Which biaxial strain in the (010) plane gives Al2Ga2AsN3 (Cm) the volume per atom we want?

The task is to find the biaxial strain in the (010) plane at which Al2Ga2AsN3 (Cm) has a volume per atom of 13.48 Å³, within 0.03 Å³. I use PET-MAD-S 1.6 in UPET 0.3.1 for the calculations. For this exercise, runs are possible at 0, +1, +2 and +3 % only.

The first calculation is at 0 %. It gives 13.29 Å³.

With the value too low, I look at what we know: stretching a crystal usually gives it more volume. This points me to +2 %, and that run gives 13.64 Å³.

Drawing a straight line through the last two results, I expect the target near +1.1 %. I run the closest available setting, +1 %, and get 13.46 Å³.

This meets the target of 13.48 Å³ within the tolerance, and the search stops.